## WS2 (single layer): setting the band gap by strain along the line at right angles to a shortest lattice vector under uniaxial stress

Using GPAW 26.7.0 with HSE06@PBE, we look for the strain along the line at right angles to a shortest lattice vector under uniaxial stress at which the band gap of WS2 (single layer) comes to 2.237 eV, to within 0.010 eV. Before the calculations, each structure was relaxed with PBE. At settings other than 0, +0.8, +1.6 and +3.2 %, no runs can be done.

With 0 % as the starting point, the value is 2.336 eV.

Too high: that was the outcome of the first run, made at the end of the available range. With the search now confined to one side, +1.6 % is tried next and gives 2.237 eV. Target reached: +1.6 % gives 2.237 eV, close enough to 2.237 eV, after two runs in all.